Density of TaWTeSe3 (P3m1) as a function of strain along [1-100] under uniaxial stress

The workflow varies the strain along [1-100] under uniaxial stress for TaWTeSe3 (P3m1). It stops when the calculated density is within 0.010 g/cm³ of 8.823 g/cm³. All runs use rev-vdW-DF2 in CP2K 2026.2. Runs are possible only at the following settings: -1, 0, +1 and +2 %.

The search starts at 0 %. The result is 8.845 g/cm³. The value so far is too high. Since stretching a crystal usually lowers its density, the next setting is taken from the side this points to. That setting is +2 %. It gives 8.747 g/cm³.

Since the target lies between the values at 0 % and +2 %, the search narrows to that range. The next setting is +1 %. It gives 8.796 g/cm³. The results for the neighbouring settings 0 % and +1 % enclose the target of 8.823 g/cm³. Both lie outside the tolerance. The workflow reports 0 % as the closest, with 8.845 g/cm³. A straight line through the two results crosses the target at about +0.4 %.